The aim is to identify which of 11 crystals of space group F222 that contain silicon has a density of 6.2 g/cm³, within 0.2 g/cm³. The density is calculated for one candidate at a time with PBEsol in GPAW 26.7.0.

The mean atomic mass is known for all candidates, as shown in the table.

\begin{tabular}{lr}
\hline
candidate & mean atomic mass (u) \\
\hline
TiVSi4 & 35 \\
Hf3Co4Ni2Si6 & 70 \\
ZrTaSi4 & 64 \\
TiSiGe & 50 \\
TiNbSi2Ge2 & 57 \\
TiNbSi4 & 42 \\
ZrVSi4 & 42 \\
HfSiGe & 93 \\
HfTiSi4 & 56 \\
HfTaSi4 & 79 \\
TiVSi2Ge2 & 50 \\
\hline
\end{tabular}

Among crystals of space group F222 that contain silicon, a higher mean atomic mass has mostly been found together with a higher density in earlier results, and the search is guided accordingly.

Starting with ZrVSi4, a value of 4.9 g/cm³ was obtained. As the last result is too low, HfTiSi4, with a higher mean atomic mass (56 u), was calculated next and gave 6.3 g/cm³. The value falls within the tolerance, so the search was stopped at this crystal.